## The lattice parameter c of SrCd4S5 (R-3m) as a function of pressure

At which pressure does the lattice parameter c of SrCd4S5 (R-3m) reach 47.8126 Å, within 0.0600 Å? I answer this question with calculations using MACE-MPA-0 in MACE. The available data are limited to the settings 0, 1.5, 3 and 6 GPa.

A first calculation at 0 GPa yields 48.1308 Å. The search has so far produced a value that is too high. As pressure usually shortens the lattice parameters, the setting to try next is 3 GPa. Its result is 47.4740 Å. A straight line through the last two runs reaches the target at about 1.5 GPa. The nearest available setting is 1.5 GPa, and there I obtain 47.7854 Å. With this result inside the tolerance, no further runs are needed. The search took three runs.

The following table gathers the runs described above in the order in which they were made.

| pressure (GPa) | c (Å) |
|---|---|
| 0 | 48.1308 |
| 3 | 47.4740 |
| 1.5 | 47.7854 |